Our target is an effective electron mass of 0.154 mₑ for SnS2 (I-42d), within 0.006 mₑ. We vary the share of S replaced by Se and calculate each setting with PBEsol in VASP 6.6.1. The answer has to come from a fixed set of settings, because runs are possible only at 0, 25, 62.5, 87.5 and 100 %.

We start with 25 % and obtain 0.259 mₑ. That is too high, and one run does not show which way to go, so we try 87.5 %. It gives 0.170 mₑ. We fit a straight line to the last two runs and read off about 99 %. The run at 100 %, nearest to that, gives 0.155 mₑ. With this value inside the tolerance, the search is complete after three runs.